Using UPET 0.3.1 with PET-OMat-S, we search for the pressure at which Al2O3 (R-3c) has a volume per atom of 8.533 Å³, to within 0.020 Å³. Runs can be done at 0, 3, 6, 9 and 12 GPa, but not at any setting in between or beyond.

The search begins at 0 GPa, with a result of 8.753 Å³.
The current result is too high. Given that pressure lowers the volume per atom, the setting 3 GPa is the sensible next step, and it yields 8.643 Å³.
A straight line through the last two runs reaches the target at about 6.0 GPa. The nearest available setting is 6 GPa, which gives 8.539 Å³.
This lies within the tolerance, and we stop here after three runs.